### Search of crystals that contain aluminium for a set value of formation energy

A formation energy of -0.3253 eV/atom, to within 0.0200 eV/atom, is sought among 15 crystals that contain aluminium. Each candidate in turn is calculated with LDA in GPAW. The following table lists the volume per atom of the candidates, drawn from calculations carried out earlier.

| candidate | structure | volume per atom (Å³) |
|---|---|---|
| Ti4TaNb2Al9 | Pmmm | 15.53 |
| Al2TeSe | P3m1 | 26.71 |
| AlCo | CsCl type | 10.98 |
| Al2CuIr | P-6m2 | 13.47 |
| TaAl3 | I4/mmm | 15.24 |
| AlGaSbAs | R3m | 25.03 |
| Al3Ga3Au2Ir2 | Pm | 16.10 |
| AlBP2 | P-4m2 | 15.41 |
| Al2NiPt | Heusler | 12.81 |
| LiAlPbBi2 | Pmmm | 29.87 |
| Al2SbP | P-4m2 | 23.91 |
| ZnAlCuSe3 | Cm | 21.02 |
| HfAlAu2 | Heusler | 17.14 |
| Al2SbAs | R3m | 25.29 |
| InAlSb2 | F-43m | 30.65 |

For crystals that contain aluminium, previous results indicate that the volume per atom and the formation energy tend to rise together, a larger volume per atom mostly accompanying a higher formation energy. The next candidate is chosen with this in mind.

The first calculation, for Al2SbAs, yields -0.2754 eV/atom. Too high, so the search moves to a smaller volume per atom. AlGaSbAs, at 25.03 Å³, yields -0.2102 eV/atom. This goes against the rule of thumb: AlGaSbAs lies further from the target, showing that volume per atom is not the whole story. The search goes on. Since the result exceeds the target, ZnAlCuSe3 is chosen next for its smaller volume per atom of 21.02 Å³. Its value is -0.6251 eV/atom. A linear estimate based on the last two results puts the required volume per atom at about 23.92 Å³. The nearest candidate left is Al2SbP, with 23.91 Å³, and the calculation gives -0.3180 eV/atom. This crystal matches the target within the tolerance and is the one sought.